Finding the thickness of a film with (11-20) faces that gives Zn2CdO3 (P3m1) the wanted surface energy

At which thickness of a film with (11-20) faces does the surface energy of Zn2CdO3 (P3m1) reach 0.688 J/m², within 0.001 J/m²? We answer this with calculations using MACE-MPA-0 in MACE. One practical point before we go on: calculations can be done only at 5.1, 6.7, 8.4 and 10.1 Å.

At 5.1 Å, the first calculation gives 0.764 J/m². Here is what we know so far: the first run used the end of the range, and its value is too high. The remaining settings all lie on one side of it. Trying 6.7 Å next, we get 0.690 J/m². Good direction, but not enough. We try 8.4 Å, further on, which gives 0.688 J/m². This result is within the tolerance, and we are done after three runs.